Finding a crystal with a target Debye temperature among crystals of space group P2/c

The task is to find which of 8 crystals of space group P2/c reaches a Debye temperature of 398 K ±10 K. Candidates are run one by one with PET-MAD-S 1.6 in UPET.

Previous calculations provide the volume per atom for each candidate, listed below.

\begin{tabular}{lr}
\hline
candidate & volume per atom (Å³) \\
\hline
CsSbSe2 & 39.971 \\
AlAgTe2O8 & 11.659 \\
KSbSe2 & 33.181 \\
CaCuAuSn2 & 22.843 \\
LaSiGe & 22.501 \\
Mg3SbAs & 23.622 \\
AuPdSn8 & 24.897 \\
AlAgMo2O8 & 11.385 \\
\hline
\end{tabular}

The choice uses a trend from earlier results for crystals of space group P2/c: where the volume per atom is larger, the Debye temperature is mostly lower.

The first candidate is CaCuAuSn2, with a Debye temperature of 194 K. Fell short. Next, AlAgMo2O8, whose volume per atom is smaller at 11.385 Å³, gives 396 K. So this one matches 398 K, and the search ends here.